## Which of the crystals of space group Cmc2_1 has the wanted band gap

The task is to find, among 10 crystals of space group Cmc2_1, one with a band gap of 3.9 eV, to within 0.1 eV. Each candidate is calculated separately with PBE in GPAW. All structures were first relaxed with PBEsol. Only then were the listed properties calculated, with a different method.

Before the search begins, the mean atomic mass is already available for every candidate, as shown below.

```
candidate  mean atomic mass (u)
Cs2Se3                      101
MnS                          43
YAl2N3                       31
AlGaInN3                     42
Si2N2O                       20
Rb2Se3                       82
InB2N3                       30
Ti2SN2                       31
GeSnS2                       64
Li2GeO3                      22
```

To choose among the candidates, we use what earlier results for crystals of space group Cmc2_1 show: a higher mean atomic mass mostly comes with a smaller band gap.

The first calculation, for YAl2N3, gives a band gap of 2.3 eV.

Because this is too low, we try Si2N2O, which has a lower mean atomic mass (20 u), and obtain 5.2 eV.

A straight line through the last two results puts the target at a mean atomic mass of about 25 u. Of the candidates left, Li2GeO3 comes nearest (22 u), and it gives 3.8 eV.

This is close enough to 3.9 eV, so this crystal is the answer to the search.